# The uniaxial stress of AlGaO3 (R3c) as a function of strain along [0001] under uniaxial stress

The aim is to determine at which strain along [0001] under uniaxial stress the uniaxial stress of AlGaO3 (R3c) reaches 10.513 GPa, within 1.000 GPa. This is addressed with calculations at the SevenNet-l3i5 level in SevenNet 0.13.0. Calculations are available only at -3, -1.5, +1.5 and +3 %.

At -3 %, the starting point, the calculation gives -9.841 GPa. More stretching needs more tensile stress, as is known. As the value so far is too low, the search continues with -1.5 %, which produces -4.936 GPa.

On a linear estimate from the last two points, the target would be met at about +3.2 %. A run at +3 %, the nearest setting available, gives 9.850 GPa. The result meets the target of 10.513 GPa within the tolerance, so the search stops after three runs.

The table below summarises every run described above, in the sequence in which it was performed.

```
strain (%)  uniaxial stress (GPa)
-3                         -9.841
-1.5                       -4.936
3                           9.850
```